# Determination of the pressure yielding a specified lattice parameter a for CaS (rock salt)

Calculations with PBE in ABINIT 10.8.3 were used to find the pressure at which CaS (rock salt) attains a lattice parameter a of 5.6994 Å, within 0.0030 Å. Calculations can be performed only at the following settings: 0, 0.5, 1 and 1.5 GPa.

The search was begun at 1.5 GPa, where 5.6618 Å was obtained. Because pressure usually shortens the lattice parameters, a value that is too low indicates on which side the next setting should lie. Accordingly, 0.5 GPa was tried, with a result of 5.6929 Å. Continuing in the same direction, a run was made at 0 GPa, which yielded 5.7095 Å. No setting was found to meet the target. Results for 0 GPa and 0.5 GPa, which are adjacent among the available settings, enclose 5.6994 Å, yet both lie outside the tolerance. Linear interpolation places the target near 0.30 GPa. The closest result, 5.6929 Å, was obtained for 0.5 GPa.